# Tuning the band gap of Li2TaNbO6 (R-3) by pressure

We run FLEUR with LDA (VWN) at several values of the pressure until the band gap of Li2TaNbO6 (R-3) lies within 0.008 eV of 2.775 eV. We first relax all structures with PBE and then run the calculations on them. Runs are possible only at 0, 2, 4 and 8 GPa, and the search therefore stays within this set.

We begin with a run at 0 GPa. It gives 2.732 eV. The first run uses the outermost setting and returns a value that is too low, so every remaining candidate lies on one side of it. The next run uses 4 GPa and gives 2.814 eV. A straight line through the two latest runs points to about 2.1 GPa. The closest available setting, 2 GPa, returns 2.773 eV. This lies within the tolerance, and the search ends after three runs.

The following table records each run in the sequence in which it takes place.

| pressure (GPa) | band gap (eV) |
|---|---|
| 0 | 2.732 |
| 4 | 2.814 |
| 2 | 2.773 |